Setting the share of As replaced by Sb to get the target lattice parameter c for GaAlAs2 (P-4m2)

I wanted to find the share of As replaced by Sb at which GaAlAs2 (P-4m2) has a lattice parameter c of 6.090 Å (tolerance 0.020 Å), so I ran GPAW with PBE at several settings. I can't choose the setting freely. The runs can be done at 0, 25, 50, 75 and 100 % and at no other values.

I started at 0 % and got 5.747 Å. The value from my first run was too low, and that run had used the last setting available in that direction. That left one side only, so I tried 25 % and got 5.856 Å. Following a straight line through the last two results, I expected the target near 79 %. So I tried 75 %, the nearest setting, and got 6.088 Å. That falls within the tolerance, so I did not need further runs. It took three runs in all.